# Picking one of the crystals that contain oxygen by its band gap

Which of 14 crystals that contain oxygen has a band gap of 4.73 eV, within 0.10 eV? To find out, I calculated the band gap for one candidate at a time. I used HSE06@PBE in GPAW. Before these calculations, all structures were relaxed with PBEsol.

The table below shows the known mean atomic mass of each candidate.

| candidate | mean atomic mass (u) |
|---|---|
| NaLiTa2O6 (Amm2) | 48.8 |
| Sr2HfPbO6 (Fm-3m) | 65.7 |
| Ba2TaGaO6 (P4/mmm) | 62.1 |
| La2S2O (Pnma) | 71.6 |
| SrZrO3 (cubic perovskite) | 45.4 |
| ZrSiO4 (C2/m) | 30.6 |
| Ca2HfSnO6 (P4/mmm) | 47.3 |
| LaY3Al4O12 (Im-3m) | 35.3 |
| MgGeO3 (R-3) | 29.0 |
| Li3GaIn2O6 (C2/m) | 34.7 |
| CsLaNb2O7 (P4/mmm) | 51.8 |
| MgZnGeSnO6 (R3) | 37.7 |
| HfGeO4 (I-4m2) | 52.5 |
| Y2Si2O7 (P2_1/c) | 31.5 |

The choice of candidate follows earlier results. For crystals that contain oxygen, the band gap mostly falls as the mean atomic mass rises.

The search begins with Ba2TaGaO6. Its band gap is 3.12 eV.

This is too low. The next choice is MgZnGeSnO6, which has a lower mean atomic mass of 37.7 u. Its result is 4.16 eV.

The result falls short of the target. The next crystal needs a lower mean atomic mass. ZrSiO4 fits this with 30.6 u. Its result is 6.43 eV.

A straight line through the last two results puts the target at a mean atomic mass of about 35.9 u. Of the remaining candidates, LaY3Al4O12 comes nearest, with 35.3 u. It gives 4.83 eV.

The result lies within the tolerance. This crystal is the answer, found after four runs.